Our question concerns AlCuSe2 (I-42d): for which biaxial strain in the (100) plane is its mean nearest-neighbour distance equal to 2.402 Å, within a tolerance of 0.001 Å? We answer it by calculation, using the unnamed code with PBEsol. It should be kept in mind that runs are possible at -2, -1, 0, +1 and +2 % and at no other settings.

A first calculation is made at 0 %. The result is 2.395 Å. The current value is too low. From physics we expect the following: stretching a crystal usually moves its atoms apart. Following this, we continue with +1 % and obtain 2.401 Å. The value agrees with the target of 2.402 Å within the tolerance, which concludes the search after two runs.